## Dependence of the transverse strain of Ni2CuSn (Heusler) on the strain along [111] under uniaxial stress

For Ni2CuSn (Heusler), the strain along [111] under uniaxial stress is varied until the calculated transverse strain equals −0.55 % within 0.06 %. All runs use PET-MAD-S 1.6 in UPET 0.3.1. Calculations are available only at the settings -2.4, -1.2, +1.2 and +2.4 %.

Starting at −1.2 %, the calculation produces 0.28 %. The value so far is too high. Since a crystal that is stretched in one direction usually shrinks across it, the next run used +1.2 %, which gave −0.29 %. A linear estimate from the last two results places the target near +2.3 %. The closest setting that can be used is +2.4 %, and it yields −0.58 %. The result falls within the tolerance, which ends the search after three runs.